For BaSb2O6 (P-31m), I searched for the biaxial strain in the (0001) plane that sets its volume per atom to 16.026 Å³, within 0.020 Å³, using PBEsol in Quantum ESPRESSO. The settings available to me were limited to -0.8, 0, +0.8 and +1.6 %.

My first run, at 0 %, gives 15.891 Å³.
So far the value was too low. It is well established that stretching a crystal usually gives it more volume, so the next setting to try was +1.6 %, and it gave 16.151 Å³.
The linear estimate from the last two runs is about +0.83 %. The nearest setting I can use is +0.8 %, which gives 16.021 Å³.
This falls within the tolerance, and I stopped there.